## Workflow record: change in volume per atom of NiSi2 (fluorite) controlled by pressure

The aim was to find the pressure at which the change in volume per atom of NiSi2 (fluorite) reached -6.33 %, within 0.30 %. Calculations with PET-OMAD-S in UPET 0.3.1 were used to answer this. Runs were possible only at the following settings: 4, 8, 12 and 16 GPa.

A first calculation was made at 8 GPa. The result was -4.52 %.

As the value exceeded the target and one run could not show the direction, a second run was made at 4 GPa. It returned -2.38 %.

From the last two runs, a linear estimate placed the target near 11.4 GPa. The nearest available setting, 12 GPa, gave -6.47 %.

This was within the tolerance of the target, and the search ended after three runs.

For reference, the runs described above are listed below in the order in which they were made.

```
pressure (GPa),change in volume (%)
8,-4.52
4,-2.38
12,-6.47
```